The question is at which share of Ba replaced by Sr the formation energy of Ba3ZrTi2O9 (P-3m1) reaches -3.382 eV/atom, within 0.002 eV/atom. I answered it with calculations using MACE-MPA-0+D3(BJ) in MACE 0.3.16. Settings other than 0, 33.3, 66.7 and 100 % could not be run, so only those values are covered.

At 0 %, the first calculation comes out at -3.363 eV/atom. With the first run at the end of the range already too high, the search could only move one way. Running 33.3 % gave -3.374 eV/atom.

A straight line through the last two runs reaches the target at about 58 %. The nearest available setting is 66.7 %, which gives -3.381 eV/atom. That is within tolerance of the target, so the search stops here.